Search for the pressure that gives ZnTe (P6_3mc) the wanted volume per atom

At which pressure does the volume per atom of ZnTe (P6_3mc) reach 27.39 Å³, within 0.09 Å³? This was determined with PBEsol calculations in ABINIT. Only the settings 0, 1, 2 and 4 GPa were accessible in the calculations.

The first run, at 0 GPa, gives 27.99 Å³.

So far the result is too high, and pressure lowers the volume per atom. The search therefore moves to 1 GPa, where the value is 27.43 Å³. The result meets the target of 27.39 Å³ within the tolerance, which ends the search.